Searching among films with (11-20) faces that contain tellurium for a crystal with a target maximum atomic spin moment

Target: a maximum atomic spin moment of 3.082 μB, within 0.080 μB, among 12 films with (11-20) faces that contain tellurium. Method: PBEsol in GPAW, one candidate per run.

Before the search starts, the density of states near the Fermi level of the candidates is already available from earlier calculations. The values are collected here.

```
candidate        crystal structure   film  DOS within 0.2 eV of the Fermi level (states/eV per atom)
MnPdTe2(11-20)               P-3m1  8.3 Å                                                       0.49
Cr2SbTe(11-20)               P-6m2  6.0 Å                                                       0.57
Fe2TeSe(11-20)               P-6m2  5.8 Å                                                       0.97
V2Te2S(11-20)                P-6m2  5.6 Å                                                       0.63
CrPtTe2(11-20)               P-3m1  8.4 Å                                                       0.71
MnCdTe2(11-20)               P-3m1  6.2 Å                                                       0.43
CdCoTe2(11-20)                 R3m  6.4 Å                                                       1.01
CrAgTeSe(11-20)                R3m  8.6 Å                                                       0.44
ZnCrTe2(11-20)                R-3m  5.9 Å                                                       0.50
CrFeTeSe(11-20)               P3m1  7.7 Å                                                       0.80
CrAgTe2(11-20)               P-3m1  8.3 Å                                                       0.33
ZnCoTe2(11-20)                 R3m  6.2 Å                                                       0.89
```

Among films with (11-20) faces that contain tellurium, a higher density of states near the Fermi level has mostly gone together with a smaller maximum atomic spin moment in earlier results. The search uses this as a guide.

ZnCoTe2(11-20) is calculated first, and its maximum atomic spin moment is 1.595 μB.

The result lies below the target, which points to a lower density of states near the Fermi level. The next candidate is Cr2SbTe(11-20), with 0.57 states/eV per atom, and it gives 3.129 μB.

This crystal is the one that was looked for, so the search ends here.